# Tuning the mean nearest-neighbour distance of Lu (hcp) by pressure

Lu (hcp), mean nearest-neighbour distance. Want 3.250 Å, within 0.007 Å. Will scan pressure. PBE calculations in VASP. Settings are limited to 0, 2, 4 and 8 GPa. Other values cannot be run.

Started at 0 GPa. Result: 3.400 Å. So far the value is too high. We know that pressure usually brings the atoms closer together. That points to 2 GPa, which gives 3.354 Å. A line through the last two points hits the target near 6.5 GPa. Closest option is 8 GPa. Got 3.252 Å. That is within the tolerance. We stop here.

Full list of runs, in sequence:

```
pressure (GPa)  mean nearest-neighbour distance (Å)
0                                             3.400
2                                             3.354
8                                             3.252
```